For WMoTe4 (single layer), we searched for the share of Te replaced by Se yielding a lattice parameter a of 3.3174 Å within 0.0200 Å, with each run calculated at the PBEsol level in the unnamed code. Runs can be carried out only at 0, 25, 50, 75 and 100 %, with no intermediate settings.

We began at 100 %, which yields 3.2437 Å.
With the first run placed at one end of the range of settings and its result too low, all remaining candidates lie on a single side. Among them, 50 % comes next, and it gives 3.2859 Å.
The value approaches the target but does not yet reach it. Going further, to 25 %, gives 3.3616 Å.
No available setting reproduces 3.3174 Å within the tolerance. The results for the neighbouring settings 25 % and 50 % enclose the target, and the one for 50 %, 3.2859 Å, comes closest. Interpolating linearly between them places the target at about 40 %.